The question was which of 9 crystals of space group C2/m came to an effective hole mass of 1.56 mₑ, within 0.04 mₑ. Candidates were calculated one after the other with PBE in the unnamed code.

Values of band gap from earlier calculations, one per candidate:

```
candidate,band gap (eV)
Sc3In2N5,1.600
ZrZnO3,3.281
HfTiZn2O6,2.330
Na2AgBi3S6,0.883
RbKLu2S4,2.343
Sr4NbAlO8,2.446
Sc4In3N7,1.427
Y2ScAl3N6,0.790
LaLuSc2Al4O12,3.735
```

Among crystals of space group C2/m, a larger band gap had mostly gone with a larger effective hole mass in earlier results. The search was steered by this.

First candidate: Sc3In2N5. Its effective hole mass came out as 0.45 mₑ. Below target, so the search went to ZrZnO3, whose band gap of 3.281 eV is larger. Result: 0.89 mₑ. Too low, so a crystal with a larger band gap was taken next: LaLuSc2Al4O12 (band gap 3.735 eV). It gave 1.56 mₑ. The value fell within the tolerance, so the search ended with this crystal.